The task is to find, among 15 crystals of two elements, a crystal whose volume per atom is 11.43 Å³ within 0.90 Å³. Each candidate is calculated in turn with PBE, using VASP 6.6.1. We start from the following table, which gives the known mean atomic mass of each candidate.

| candidate | structure | mean atomic mass (u) |
|---|---|---|
| PdCl4 | I4/mmm | 49.6 |
| LaTe4 | Im-3m | 129.9 |
| Be3Br2 | R-3c | 37.4 |
| Al3O4 | R-3m | 20.7 |
| ZnS | P4_2/mnm | 48.7 |
| Sb2Se3 | P4_2/nnm | 96.1 |
| Cd7S | P3m1 | 102.4 |
| Mg4Se | P-43m | 35.2 |
| TiB4 | Im-3m | 18.2 |
| SiB2 | CdI2 type | 16.6 |
| Zr2B | rutile | 64.4 |
| Li2Cl3 | P-3m1 | 24.0 |
| ReBi3 | Cu3Au type | 203.3 |
| HfB5 | F-43m | 38.8 |
| Be7Te | P6/mmm | 23.8 |

For crystals of two elements, earlier results indicate that the volume per atom is mostly larger where the mean atomic mass is higher. We let this steer the search. We begin with Li2Cl3, and its volume per atom is found to be 19.88 Å³. Since the value is too high, we choose SiB2, with a lower mean atomic mass of 16.6 u, and obtain 8.49 Å³. The result is below the target. The next candidate should have a higher mean atomic mass, and Be7Te, at 23.8 u, gives 21.59 Å³. To bring the value down, we move to TiB4, whose mean atomic mass of 18.2 u is lower. Its result is 11.88 Å³. This is the crystal that meets the target of 11.43 Å³, and we stop after four runs.